## On the strain along [100] under uniaxial stress at which Ga3AlAs4 (Pmm2) attains a set volume per atom

For Ga3AlAs4 (Pmm2), the strain along [100] under uniaxial stress is varied until the volume per atom equals 22.985 Å³ within 0.020 Å³. All runs use PBEsol in VASP. Runs can be performed at the following settings only: 0, +1, +2 and +3 %.

A first run at +3 % gives 23.092 Å³. So far the result is too high. It is known that stretching a crystal usually gives it more volume. The next setting was therefore +2 %, which gave 22.979 Å³. This result lies within the tolerance, so no further runs are needed. Total: two runs.